## Finding the share of Rb replaced by Ag that sets the band gap of RbCl (rock salt)

Goal: find the share of Rb replaced by Ag that gives RbCl (rock salt) a band gap of 0.737 eV, to within 0.050 eV. Each run is a PBEsol calculation in CP2K 2026.2. We can only run the calculations at 0, 25, 50, 75 and 100 %.

We start at 50 %. The result is 1.300 eV. That is too high. We need a second point to see the trend and choose 75 %. The result is 0.907 eV.

The value moved toward the target but stopped short. At 100 %, further on, it is 0.642 eV. The search ends without a match. The target of 0.737 eV falls between the results for 75 % and 100 %, but both miss the tolerance. 100 % comes closest, at 0.642 eV. Linear interpolation gives about 91 % for the target.